Here the question is which of 11 crystals of space group F-43m reaches a volume per atom of 42.2 Å³, give or take 0.7 Å³. The volume per atom is computed for one candidate at a time, with PBE in VASP.

For all candidates, the mean atomic mass is known in advance:

| candidate | mean atomic mass (u) |
|---|---|
| SrVAlO4 | 32.79 |
| Ti2Ge | 56.12 |
| ZrBeF4 | 29.37 |
| SbSe2 | 93.23 |
| Si5F | 26.57 |
| ZrPdSi4 | 51.66 |
| InBiSe4 | 106.61 |
| Au2ReO4 | 92.02 |
| AlAs5 | 66.93 |
| CsAg2 | 116.22 |
| NaTmI4 | 116.59 |

Earlier results for crystals of space group F-43m show that those with a higher mean atomic mass mostly have a larger volume per atom, and we use this to guide the choice.

The search begins with CsAg2, for which the volume per atom is 29.4 Å³.

The result lies below the target, so we pick NaTmI4, whose mean atomic mass of 116.59 u is higher. Its result is 41.8 Å³.

With this result inside the tolerance, the search stops here, after two runs.